Crystals that contain nitrogen with a specified minimum direct gap

Which of the 8 crystals that contain nitrogen has a minimum direct gap of 5.408 eV, to within 0.090 eV? Calculations with HSEsol in VASP answer this, taking one candidate at a time. The atomic positions and cell shapes come from an earlier relaxation with HSE06.

Known mean atomic mass of the candidates:

| candidate | mean atomic mass (u) |
|---|---|
| ZnAlNO (Pca2_1) | 30.6 |
| CuCSN (R3m) | 30.4 |
| MgCN2 (P6_3/mmc) | 16.1 |
| SiN2 (Pa-3) | 18.7 |
| TaNO (P2_1/c) | 70.3 |
| AlN (wurtzite) | 20.5 |
| InAlN2 (Pna2_1) | 42.5 |
| ZnSiN2 (Pna2_1) | 30.4 |

Earlier results for crystals that contain nitrogen show that those with a higher mean atomic mass mostly have a smaller minimum direct gap. This guides the choice of the next candidate.

InAlN2 is calculated first. Its minimum direct gap is 2.770 eV. Too low. Next: MgCN2, with a lower mean atomic mass (16.1 u). Result: 5.351 eV. The tolerance is met, and this crystal is the one looked for. The search took two runs.